**Screening crystals that contain phosphorus by density**

Calculations with LDA in CP2K are used to find which of 13 crystals that contain phosphorus has a density of 3.481 g/cm³, within 0.090 g/cm³. They are made for one candidate at a time.

The mean atomic mass is already known for all candidates. It is listed in the following table.

| candidate | structure | mean atomic mass (u) |
|---|---|---|
| Al3InP4 | Amm2 | 39.96 |
| Al2Ga4SbAs4P | C2 | 65.44 |
| Al2GaP3 | P3m1 | 36.10 |
| AlB4PN4 | Cm | 15.72 |
| GaP | wurtzite | 50.35 |
| AlPO4 | Pnma | 20.33 |
| Ga4InP5 | Imm2 | 54.86 |
| AlIn2SbP2 | I-4m2 | 73.39 |
| MgCdSn2P4 | I-4 | 62.25 |
| SiGe5P8 | Pm | 45.64 |
| AlB3P2N2 | P-6m2 | 18.67 |
| AlGaInP3 | Cm | 50.74 |
| In4BiSbP2 | R3m | 106.50 |

For crystals that contain phosphorus, previous results indicate that the mean atomic mass and the density tend to rise together, those with a higher mean atomic mass mostly having a higher density. We use this to pick candidates.

The search starts with Al2Ga4SbAs4P. Its density is 4.788 g/cm³. Too high. Following the rule of thumb, we choose Al2GaP3, whose mean atomic mass of 36.10 u is lower, and find 3.011 g/cm³. A linear estimate from the last two results places the target near a mean atomic mass of 43.86 u. The closest candidate left is SiGe5P8, with 45.64 u. It yields 3.503 g/cm³. Its result lies within the tolerance of the target, so this is the crystal sought, found after three runs.